# Which share of Ga replaced by Al puts the band gap of Ga2CdSe4 (I-4) where I want it

Question for this entry: at which share of Ga replaced by Al does the band gap of Ga2CdSe4 (I-4) come to 2.647 eV (within 0.030 eV)? I answer it with HSE06 runs in VASP 6.6.1. All geometries come from an earlier relaxation with r2SCAN. For this, I am restricted to runs at 0, 25, 50, 75 and 100 %.

At 75 % the result is 2.822 eV. Above target. One run is not enough to choose a direction, so next is 100 %, giving 3.108 eV. The linear estimate from the last two runs is about 60 %. I used 50 %, the closest setting, and got 2.647 eV. This is within tolerance, so the search ends after three runs.